Task: find the biaxial strain in the (10-10) plane at which the minimum direct gap of ZnHgS2 (P3m1) reaches 0.565 eV within 0.003 eV, using PBE calculations in GPAW. All structures had been relaxed with PBEsol first. Runs can be made at -1, -0.5, 0, +0.5 and +1 % only.

The first run, at 0 %, gives 0.549 eV. The value falls short of the target. A second run at +1 %, to find the direction, gives 0.469 eV. That went the wrong way, so −1 % is tried instead and gives 0.564 eV. This is within the tolerance of the target, so the search ends.